Which biaxial strain in the (11-20) plane brings the Poisson's ratio of SiC (wurtzite) to 0.196? We accept anything within 0.002. To find out, we run PBEsol in Quantum ESPRESSO. The catch is that runs exist for -1.6, -0.8, 0, +0.8 and +1.6 % and for nothing in between.

At 0 %, the first run gives 0.175. The value is below the target. We do not yet know the direction, so the next run is at +1.6 %. That gives 0.154. Use the last two points for a linear estimate. That gives about -1.60 %. The available setting nearest to it is -1.6 %, with 0.196. That is close enough to the target. The search took three runs.